Which of 10 films with (010) faces has an electron affinity of 3.644 eV, to within 0.070 eV? To answer this, the electron affinity is calculated candidate by candidate with PBEsol, using Quantum ESPRESSO. The following table lists the band gap of each candidate, as known from earlier calculations.

\begin{tabular}{lrrr}
\hline
candidate & crystal structure & film & band gap (eV) \\
\hline
Al2GaN3(010) & Imm2 & 9.4 Å & 2.2 \\
In6SbAs5(010) & Cm & 6.5 Å & 0.2 \\
GeSnSb2Te3Se2(010) & Cm & 5.9 Å & 0.7 \\
Li2AgCl3(010) & Immm & 13.1 Å & 2.8 \\
ZrHfO4(010) & Pc & 10.1 Å & 3.5 \\
Al6SbAsP4(010) & Cm & 11.9 Å & 0.6 \\
ZnCd3Se2S2(010) & Cm & 10.3 Å & 1.6 \\
Mg2SnO4(010) & Pbam & 9.8 Å & 3.1 \\
V2O5(010) & Pmmn & 11.7 Å & 1.2 \\
YScO3(010) & P2\_1/m & 3.7 Å & 3.6 \\
\hline
\end{tabular}

Earlier results for films with (010) faces show that those with a larger band gap mostly have a smaller electron affinity, and this guides the choice of the next candidate.

We begin with In6SbAs5(010), and the calculation gives 4.560 eV. Because the last result is too high, we move to V2O5(010), whose band gap of 1.2 eV is larger. The calculation yields 5.441 eV. Contrary to the guiding rule, V2O5(010) moved the result away from the target, indicating that more than the band gap is involved. We continue with the remaining candidates. Since the result lies above the target, we turn to a crystal with a larger band gap, namely ZrHfO4(010) at 3.5 eV. It gives 3.634 eV. This crystal thus meets the target within the tolerance, which concludes the search after three runs.